The task is to find one of 11 films that contain thorium whose surface energy is 1.6 J/m², within 0.1 J/m². The surface energy is obtained from calculations with PET-OMat-S in UPET 0.3.1, made for a single candidate at a time.

Earlier calculations provide the mean nearest-neighbour distance for every candidate, as collected below.

| candidate | crystal structure | film | mean nearest-neighbour distance (Å) |
|---|---|---|---|
| Th2CoN3(100) | Immm | 7.0 Å | 2.09 |
| ThN(001) | rock salt | 12.8 Å | 2.50 |
| ThAu2Si2(100) | I4/mmm | 8.6 Å | 2.61 |
| ThGaRh(10-10) | P-62m | 12.3 Å | 2.75 |
| ThPdSn(110) | half-Heusler | 11.9 Å | 2.85 |
| ThSbTe(100) | P4/nmm | 6.6 Å | 3.17 |
| ThNi(100) | Pnma | 6.9 Å | 2.72 |
| ThInNi(10-10) | P-62m | 12.5 Å | 2.80 |
| ThBi2(100) | P4/nmm | 6.8 Å | 3.26 |
| ThPd(001) | Pnma | 8.7 Å | 2.88 |
| Th3Na(111) | Cu3Au type | 8.6 Å | 3.46 |

Earlier results for films that contain thorium show that those with a larger mean nearest-neighbour distance mostly have a lower surface energy. This guides the choice among the candidates.

For the first candidate, ThPd(001), the surface energy is found to be 1.3 J/m². As the last result is too low, we move to ThN(001), whose mean nearest-neighbour distance is smaller at 2.50 Å, and obtain 1.0 J/m². With ThN(001) the result moves away from the target rather than towards it. The mean nearest-neighbour distance is thus not all that matters, though it still guides the further search. As the last result is too low, we move to Th2CoN3(100), whose mean nearest-neighbour distance is smaller at 2.09 Å, and obtain 1.6 J/m². This is the crystal that was sought, and the search ends here.